## Share of Ge replaced by C and the Young's modulus of Ge (diamond)

Calculations with PBEsol in the unnamed code show at which share of Ge replaced by C the Young's modulus of Ge (diamond) comes to 326.9 GPa, within 50.0 GPa. The available settings are 0, 25, 50, 87.5 and 100 %. No others can be used.

A first run at 25 % gives 160.2 GPa.

The result falls short of the target. We need a second point to find the direction. At 87.5 % we get 727.9 GPa.

By a linear estimate from the last two runs, the target lies near 43 %. The closest setting is 50 %. Its result is 357.1 GPa.

The result lies within the tolerance. No further runs are needed.